At which biaxial strain in the (001) plane does ZrNbF6 (Fm-3m) reach a strain normal to the plane of -0.378 %, within 0.040 %? I worked this out with PBE calculations in SIESTA 5.4.2. The setup allows runs at -3, -1.5, +1.5 and +3 %, but not at any other setting.

Starting at +1.5 %, the calculation gave -0.208 %. With the current value too high, and given that a crystal that is stretched in a plane usually gets thinner across it, the sensible next step was +3 %. It produced -0.393 %. Since that falls inside the tolerance, no further runs were needed. In total it took two runs.